## A survey of crystals of space group Cm for a chosen formation energy

The aim is to identify one of 13 crystals of space group Cm with a formation energy of -1.0793 eV/atom, accurate to 0.0400 eV/atom, and PET-OMAD-S calculations in UPET 0.3.1 are carried out candidate by candidate.

The mean atomic mass of every candidate is already known and is listed in the following table.

| candidate | mean atomic mass (u) |
|---|---|
| Al8Cu4AgIr3 | 72.16 |
| Al2Ga2InAs4P | 63.89 |
| AlGa2InAs3N | 65.00 |
| Ti3Mo5CN7 | 45.84 |
| In4SbAs2P | 95.23 |
| AlGa2Sb2As | 80.81 |
| Cd4Ge4As3P5 | 69.99 |
| AlInP2 | 50.94 |
| ZnBe2Cd4HgSe8 | 85.34 |
| ScAlInN3 | 38.13 |
| CdPbTe2 | 143.70 |
| ZrSi2Ge3 | 60.88 |
| Al5Ga2InN8 | 31.33 |

Earlier results for crystals of space group Cm show that those with a higher mean atomic mass mostly have a higher formation energy, and this trend guided the choice of candidates.

The first candidate is Al8Cu4AgIr3, whose formation energy comes out as -0.3462 eV/atom.

The value lies above the target, which points to a candidate whose mean atomic mass is lower. For ScAlInN3, with 38.13 u, the result is -1.0515 eV/atom.

As this result meets the target within the tolerance, this crystal is the one being looked for, and the search was complete after two runs.